**Search over pressure for the wanted lattice parameter b of In2Co (Fddd)**

The question for In2Co (Fddd) is at which pressure its lattice parameter b reaches 9.183 Å, within 0.020 Å. We are answering it with PET-OMat-S calculations in UPET 0.3.1. For now, the set of settings we can run is limited to 0, 2.5, 5, 7.5 and 10 GPa.

We started at 5 GPa and got 9.338 Å.

Our current value is too high, and pressure usually shortens the lattice parameters. That tells us which side to search, so the next setting was 10 GPa, giving 9.191 Å.

We are now within the tolerance of the target, so no further runs are needed. In total the search took two runs.